The question is which of 12 crystals that contain sulfur has a minimum direct gap of 2.67 eV, within 0.09 eV. I calculate the minimum direct gap for one candidate at a time with vdW-DF-C09 in SIESTA 5.4.2.

Earlier calculations give the following formation energy for the candidates.

```
candidate	formation energy (eV/atom)
Mg2SO (P4/mmm)	-1.98
Ta3VS10 (Pm)	-0.79
InSb3S6 (R3m)	-0.52
K2S (antifluorite)	-1.32
SnPb4S5 (R-3m)	-0.74
MgTiS3 (P4mm)	-1.23
MgZnCd2S4 (Cm)	-0.97
Ca2SO (P4/mmm)	-2.64
SbSeS (C2/m)	-0.33
MgZn2SeS2 (P3m1)	-0.98
SnPbSeS (Amm2)	-0.63
Zn2SeS (Cm)	-0.74
```

Earlier results for crystals that contain sulfur show that those with a higher formation energy mostly have a smaller minimum direct gap. I use this to guide the choice of the next candidate.

My first calculation is for SbSeS. It gives 0.80 eV.

Too low. The next candidate has a lower formation energy: K2S (-1.32 eV/atom). The result is 2.66 eV.

The result is close enough to 2.67 eV, so this crystal is my answer.